Selecting from crystals of space group I4_1/amd that contain oxygen by band gap

Here we search 11 crystals of space group I4_1/amd that contain oxygen for a band gap of 3.80 eV within 0.20 eV. We run HSE06 calculations in the unnamed code, one candidate after the other.

From earlier calculations we already know the mean nearest-neighbour distance of every candidate. These values are collected in the following table.

```json
[
  {"candidate": "BiVO4", "mean nearest-neighbour distance (Å)": 1.82},
  {"candidate": "ScVO4", "mean nearest-neighbour distance (Å)": 1.76},
  {"candidate": "SrCu2O2", "mean nearest-neighbour distance (Å)": 1.96},
  {"candidate": "ZrSiO4", "mean nearest-neighbour distance (Å)": 1.71},
  {"candidate": "HfSiO4", "mean nearest-neighbour distance (Å)": 1.71},
  {"candidate": "Cu2PbO2", "mean nearest-neighbour distance (Å)": 1.97},
  {"candidate": "SnO2", "mean nearest-neighbour distance (Å)": 2.05},
  {"candidate": "TiO2", "mean nearest-neighbour distance (Å)": 1.93},
  {"candidate": "LuVO4", "mean nearest-neighbour distance (Å)": 1.79},
  {"candidate": "BaCu2O2", "mean nearest-neighbour distance (Å)": 1.99},
  {"candidate": "NbO2", "mean nearest-neighbour distance (Å)": 2.00}
]
```

We can use what is known about crystals of space group I4_1/amd that contain oxygen. In earlier results, those with a larger mean nearest-neighbour distance mostly had a smaller band gap, and we choose the next candidate accordingly. For ScVO4, our first candidate, the calculation gives 4.25 eV. Too high. We therefore choose LuVO4, with a larger mean nearest-neighbour distance of 1.79 Å, and obtain 4.59 eV. This is a reminder that mean nearest-neighbour distance is only a guide. The result for LuVO4 went the wrong way, and the search goes on. To bring the result down, we pick a crystal with a larger mean nearest-neighbour distance, namely BiVO4 at 1.82 Å. The calculation gives 3.87 eV. This crystal meets the target of 3.80 eV within the tolerance, so it is the one we were looking for. The search took three runs.